Strain along [110] under uniaxial stress needed for a given minimum direct gap in Zr3GeO8 (I-42m)

Target: a minimum direct gap of 4.12 eV ± 0.01 eV for Zr3GeO8 (I-42m). Setting varied: strain along [110] under uniaxial stress. Method: PBE, run in Quantum ESPRESSO. Only the settings -2, -1, 0, +1 and +2 % are available for runs.

First run: 0 %, giving 4.17 eV.

Too high. With one run the direction is unknown, so a second run is made at +2 %. It gives 4.09 eV.

By a straight line through the last two points, the target lies at about +1.2 %. +1 % is nearest and gives 4.14 eV.

Neither +1 % nor +2 %, which are neighbours, gives a result within the tolerance of the target, although 4.12 eV lies between their results. The best is +1 % at 4.14 eV. Interpolating linearly gives about +1.4 % for the target.